Searching among crystals of four elements for a target effective hole mass

The question here is which of 12 crystals of four elements has an effective hole mass of 0.23 mₑ, within 0.04 mₑ. The effective hole mass is calculated for one candidate at a time with HSE06 in VASP 6.6.1. Earlier calculations give the minimum direct gap of each candidate, as listed below.

```
candidate    structure  minimum direct gap (eV)
Mg2ZnCdO4         P3m1                    2.266
CuCSN              R3m                    3.675
Ba2BiPO6         Fm-3m                    4.529
GaCd2CuS4        I-42m                    1.923
Cu2HgSiS4        I-42m                    1.669
RbMg4As2P       P4/mmm                    2.048
AlGa3Ag4Te8         C2                    1.346
La2MgTiO6          R-3                    5.078
Mg2CdHgTe4        P3m1                    1.331
MgAlNO          Pmc2_1                    4.653
InSiCN            P3m1                    2.724
B8SbAsP6          Amm2                    1.839
```

For crystals of four elements, earlier results indicate that a larger minimum direct gap usually comes with a larger effective hole mass. The search uses this as a guide.

1. Starting with Mg2ZnCdO4, the calculation gives 1.19 mₑ.
2. Next comes Mg2CdHgTe4, chosen for its smaller minimum direct gap of 1.331 eV because the last result was too high, and it yields 0.26 mₑ.

Here the tolerance is met, and this crystal is the one that was looked for.